The question is at which strain along [010] under uniaxial stress the transverse strain of TiPt3Si3Ge (Pm) reaches 0.668 %, within 0.070 %. I answer it with PET-MAD-S 1.6 calculations in UPET. I can run the calculations at -2, -1, +1 and +2 % and at no other settings.

The first result, at +1 %, is -0.349 %. So far the value comes out too low. I choose -2 % next because a crystal that is stretched in one direction usually shrinks across it, and it gives 0.641 %. This lies within the tolerance, so I stop the search.